# Protocol: the strain along [100] under uniaxial stress needed for a target maximum zone-centre phonon frequency without LO shift of GeSnO4 (Cmmm)

The question is at which strain along [100] under uniaxial stress the maximum zone-centre phonon frequency without LO shift of GeSnO4 (Cmmm) reaches 753 cm⁻¹, within 1 cm⁻¹. I answer it with AM05 calculations in SIESTA. My calculations are restricted to the settings 0, +0.5, +1 and +1.5 %, so I cannot evaluate any value in between.

Run 1 is at 0 %. It gives 757 cm⁻¹. I began at the extreme setting of the range. That result was above the target, which leaves only the settings on one side. With +1 % I get 750 cm⁻¹. From a straight line through the last two results, I expect the target near +0.57 %. At +0.5 %, the nearest setting I can use, the result is 753 cm⁻¹. This is close enough to 753 cm⁻¹, so no further run is needed.